This search looks for a minimum optical phonon frequency of 26 cm⁻¹, within 3 cm⁻¹, among 10 crystals of space group P3m1. Each candidate is calculated in turn, using PBEsol in the unnamed code.

Earlier calculations provide the bulk modulus for all candidates, as listed here.

```json
[
  {"candidate": "NbMoN", "bulk modulus (GPa)": 254.00},
  {"candidate": "InSbAsN", "bulk modulus (GPa)": 72.41},
  {"candidate": "Zn4TeSe2S", "bulk modulus (GPa)": 62.24},
  {"candidate": "Zn5CdTe3Se3", "bulk modulus (GPa)": 53.04},
  {"candidate": "In3Bi2P", "bulk modulus (GPa)": 41.50},
  {"candidate": "AlGa5BiAs5", "bulk modulus (GPa)": 62.82},
  {"candidate": "Ta2Nb2CN3", "bulk modulus (GPa)": 330.94},
  {"candidate": "Mg2CdHgTe4", "bulk modulus (GPa)": 38.57},
  {"candidate": "SiGe7", "bulk modulus (GPa)": 70.91},
  {"candidate": "ZrCdN2", "bulk modulus (GPa)": 175.79}
]
```

In earlier results for crystals of space group P3m1, the bulk modulus and the minimum optical phonon frequency mostly rise together. A higher bulk modulus points to a higher minimum optical phonon frequency. This guides the search. First candidate: SiGe7. Result: 49 cm⁻¹. The result is above the target. Next is Mg2CdHgTe4, whose bulk modulus is lower, at 38.57 GPa. It gives 21 cm⁻¹. A straight line through the last two results points to a bulk modulus of about 44.34 GPa. So In3Bi2P, with 41.50 GPa, is next. This gives 21 cm⁻¹. This falls short. The next candidate, Zn5CdTe3Se3, has a higher bulk modulus of 53.04 GPa. Its result is 21 cm⁻¹. This is too low. So a crystal with a higher bulk modulus is next: AlGa5BiAs5, with 62.82 GPa. It gives 25 cm⁻¹. Result: AlGa5BiAs5, with 25 cm⁻¹. This meets the target of 26 cm⁻¹.